### Minimum direct gap of NaI (rock salt) as a function of strain along [111] under uniaxial stress

Question: at which strain along [111] under uniaxial stress does the minimum direct gap of NaI (rock salt) reach 3.55 eV, within 0.01 eV? The answer is obtained from PBEsol calculations in Quantum ESPRESSO 7.5. Calculations are available only at -4.5, -3, -1.5 and 0 %.

An initial calculation at 0 % gives 3.60 eV. The value from the first run, taken at the outermost setting, was too high. This left one side of the range open, and -1.5 % was tried next, with the result 3.55 eV. This is within the tolerance of the target, and the search ends.